# Finding a crystal with a target band gap among crystals that contain magnesium

Our question is which of 17 crystals that contain magnesium has a band gap of 1.82 eV, allowing a tolerance of 0.10 eV. We calculate the band gap with PBEsol+D3 in SIESTA, one candidate after another.

Before we start, it helps to look at what earlier calculations tell us. The following table gives the formation energy for each candidate.

<table>
<tr><th>candidate</th><th>structure</th><th>formation energy (eV/atom)</th></tr>
<tr><td>SrMgO4</td><td>I422</td><td>−1.7603</td></tr>
<tr><td>Mg2HgSe2S</td><td>I-4m2</td><td>−0.9696</td></tr>
<tr><td>MgGeN2</td><td>R-3m</td><td>−0.7455</td></tr>
<tr><td>MgHgTeSe</td><td>Pmm2</td><td>−0.5577</td></tr>
<tr><td>MgGaInO4</td><td>R3m</td><td>−2.1643</td></tr>
<tr><td>Ca2MgZnI2N2</td><td>Cmm2</td><td>−0.9893</td></tr>
<tr><td>Mg3PbF8</td><td>Pm-3m</td><td>−3.3552</td></tr>
<tr><td>MgZn7O8</td><td>R3m</td><td>−1.7753</td></tr>
<tr><td>MgZn4SeS4</td><td>R3m</td><td>−0.9142</td></tr>
<tr><td>KMgF3</td><td>cubic perovskite</td><td>−3.6210</td></tr>
<tr><td>Mg2TeSe</td><td>Pmn2_1</td><td>−1.0071</td></tr>
<tr><td>Mg5Te4Se</td><td>I-4</td><td>−0.8783</td></tr>
<tr><td>MgCdSe2</td><td>P3m1</td><td>−0.8564</td></tr>
<tr><td>MgCd2S3</td><td>I-4m2</td><td>−1.0253</td></tr>
<tr><td>Mg4TeS3</td><td>P3m1</td><td>−1.3275</td></tr>
<tr><td>MgB2Cl8</td><td>P-3m1</td><td>−1.2162</td></tr>
<tr><td>Mg5ZnO6</td><td>Cmmm</td><td>−2.8057</td></tr>
</table>

Earlier results for crystals that contain magnesium show that those with a higher formation energy mostly have a smaller band gap, and we can use this to guide our choice. To get started, we calculate MgB2Cl8 and obtain 3.28 eV. Since the result is too high, the next candidate should have a higher formation energy. MgHgTeSe, at −0.5577 eV/atom, gives 0.68 eV. Estimate by straight line: formation energy ≈ −0.8464 eV/atom. Next MgCdSe2 (−0.8564 eV/atom): 1.56 eV. From a linear estimate based on the last two results, the target lies at a formation energy of about −0.9447 eV/atom. Among those left, Mg2HgSe2S is nearest (−0.9696 eV/atom) and gives 1.27 eV. Contrary to the rule, Mg2HgSe2S takes us further from the target. Clearly the formation energy alone does not decide the outcome, so we carry on. To bring the value up toward the target, we pick a crystal with a lower formation energy, namely MgCd2S3 with −1.0253 eV/atom. It yields 1.88 eV. So this is the crystal we were looking for, with a result close enough to 1.82 eV. The search took five runs.